For MgCdS2 (R-3m), which pressure gives a maximum zone-centre phonon frequency without LO shift of 308.86 cm⁻¹ within 2.00 cm⁻¹? Calculations with PBE in Quantum ESPRESSO 7.5 decide. Runs can be made only at 0, 4, 8 and 12 GPa.

Run 1 (0 GPa): 272.81 cm⁻¹. Since the first run already sat at an end of the range and came out too low, every remaining candidate lies on one side of it. Next: 8 GPa. Result: 307.51 cm⁻¹. This is close enough to the target, and the search ends here after two runs.